The goal is to find, among 12 crystals of three elements, a crystal with an effective electron mass of 0.46 mₑ. A deviation of 0.03 mₑ is accepted. The effective electron mass of each candidate is computed separately with PBE in VASP 6.6.1. For each candidate, the band gap is already available from earlier calculations. These values are collected in the following table.

```
candidate           band gap (eV)
Zr3N2O3 (Cmcm)                2.8
CaCu2O2 (I4_1/amd)            1.6
SnPTe3 (P2_1/c)               0.5
Ga5InN6 (R3)                  1.2
Ba4PbO5 (I4/mmm)              1.2
AlGa2N3 (P-3m1)               1.4
Al2SbAs (Pmn2_1)              0.9
Zr3TiO8 (Amm2)                2.7
Sc3InO6 (R3)                  3.8
BaMgS2 (R-3m)                 2.0
ZnCdTe2 (Pmm2)                0.7
HfGeO4 (Pnc2)                 3.0
```

The choice of candidates follows a trend seen in earlier results for crystals of three elements. In these, a larger band gap usually comes with a larger effective electron mass. Candidate one is Zr3N2O3. Its calculated effective electron mass is 0.88 mₑ. Too high, so we move to a smaller band gap. The candidate is BaMgS2, at 2.0 eV. The calculation yields 0.45 mₑ. This crystal meets the requirement. The search ends after two runs.